# Adjusting strain along [001] under uniaxial stress to reach a given volume per atom in LuNi2 (cubic Laves)

At which strain along [001] under uniaxial stress does LuNi2 (cubic Laves) have a volume per atom of 14.185 Å³, within 0.007 Å³? This is determined with PET-OMAD-S calculations in UPET. Only the following settings are available for runs: -1.6, -0.8, 0, +0.8 and +1.6 %.

At +0.8 %, the result is 14.216 Å³. The current value is too high, and stretching a crystal usually gives it more volume. The search therefore moves to -0.8 %. The result there is 14.148 Å³.

From a straight line through the last two points, the target lies near +0.07 %. At 0 %, the nearest setting, the result is 14.181 Å³. That meets the target within the tolerance. The search stops here after three runs.